Question: which of 13 crystals of space group P2/c has a formation energy of -0.4321 eV/atom, within 0.0900 eV/atom? The formation energy is calculated for one candidate at a time, with PBEsol in VASP.

Listed here: volume per atom for every candidate, taken from earlier calculations.

\begin{tabular}{lr}
\hline
candidate & volume per atom (Å³) \\
\hline
VInO4 & 11.0 \\
HfTiSi4 & 14.8 \\
Ag2Au2Pt & 16.3 \\
Sc3InN4 & 11.5 \\
Co4PdPt2Ir & 12.8 \\
ZrGe3O8 & 11.5 \\
ZnWS4 & 20.4 \\
AgAuTe4 & 26.9 \\
Mg2ZnSn2 & 23.3 \\
ZrGeO4 & 12.3 \\
NbSnO4 & 12.3 \\
TiSiGe & 14.6 \\
TaNbAs4 & 17.7 \\
\hline
\end{tabular}

Earlier results for crystals of space group P2/c show that those with a larger volume per atom mostly have a higher formation energy. This guides the choice. Run 1 is ZrGe3O8. Result: -2.0932 eV/atom. The result is below target. Next comes ZnWS4, whose volume per atom is larger at 20.4 Å³, and it gives -0.3896 eV/atom. It meets the target of -0.4321 eV/atom. This is the crystal sought.